Locating a crystal with a set density among crystals of space group P4/mbm

The density of 13 crystals of space group P4/mbm is calculated one candidate at a time, with PBEsol in VASP, until one reaches 4.7 g/cm³ within 0.4 g/cm³. Known mean atomic mass of the candidates:

<table>
<tr><th>candidate</th><th>mean atomic mass (u)</th></tr>
<tr><td>RbAlF4</td><td>31.4</td></tr>
<tr><td>WSe3</td><td>105.2</td></tr>
<tr><td>Sr2ZrTiO6</td><td>41.0</td></tr>
<tr><td>Ta3Cd2</td><td>153.5</td></tr>
<tr><td>Sc2InNi2</td><td>64.4</td></tr>
<tr><td>V3B2</td><td>34.9</td></tr>
<tr><td>Tl3GeF7</td><td>74.4</td></tr>
<tr><td>Ta3B2</td><td>112.9</td></tr>
<tr><td>Nb3B2</td><td>60.1</td></tr>
<tr><td>Sr2TaGaO6</td><td>52.2</td></tr>
<tr><td>CrTeO6</td><td>34.4</td></tr>
<tr><td>AgSbO3</td><td>55.5</td></tr>
<tr><td>Sr2HfSnO6</td><td>56.8</td></tr>
</table>

For crystals of space group P4/mbm, earlier results link a higher mean atomic mass to a higher density in most cases. The choice follows this rule.

Ta3B2 is calculated first and gives 15.1 g/cm³. The value lies above the target, so RbAlF4 is chosen for its lower mean atomic mass, 31.4 u. It yields 3.8 g/cm³. The last two results, joined by a straight line, suggest a mean atomic mass of about 37.9 u. The nearest candidate still available is V3B2 at 34.9 u. It gives 6.0 g/cm³. This is too high, so the next candidate has a lower mean atomic mass: CrTeO6, with 34.4 u. It gives 4.7 g/cm³. This is within the tolerance, and the search stops at this crystal after four runs.